Locating a crystal with a specified electron affinity among films that contain thallium

This workflow searches 15 films that contain thallium for an electron affinity of 2.796 eV, accepting results within 0.070 eV. Each candidate is calculated in turn with PBE in VASP 6.6.1. For reference, the table below lists the band gap of every candidate, taken from earlier calculations.

```
candidate          crystal structure                     film  band gap (eV)
TlAgSe(010)                     Pnma                    9.4 Å           1.28
TlSbTe2(11-20)                  R-3m                    9.0 Å           0.90
Tl2Ag2AsCl(100)               Pmn2_1                    9.2 Å           0.55
RbTlSnF6(11-20)                 P3m1                   12.4 Å           4.85
ScTlS2(11-20)               P6_3/mmc                    7.6 Å           1.85
AlGaTlP3(010)                   Imm2                    8.0 Å           1.13
TlMo3Te3(0001)                P6_3/m                    9.2 Å           0.19
TiTl2As2S6(10-10)                P-3                   11.4 Å           1.02
CsTl2Cl3(001)                      –  11 Å, Tl at the surface           3.39
Tl2SnCl6(111)                  Fm-3m                    5.9 Å           2.79
TlCl(001)                  rock salt                   16.3 Å           2.71
VTlC2(11-20)                     R3m                    5.2 Å           0.17
Tl2AsP(110)                        –    9 Å, P at the surface           0.34
Tl6TeO6(0001)                    R-3                   11.2 Å           1.74
TlSe(101)                     I4/mcm                   10.8 Å           0.67
```

In earlier results for films that contain thallium, crystals whose band gap is larger mostly have an electron affinity that is smaller. This trend steers the search.

The calculation for Tl2AsP(110), the first candidate, yields an electron affinity of 4.564 eV.

The result lies above the target. We therefore move to a larger band gap and try CsTl2Cl3(001) (3.39 eV), which gives 2.785 eV.

This is the crystal the search was looking for, so it ends here.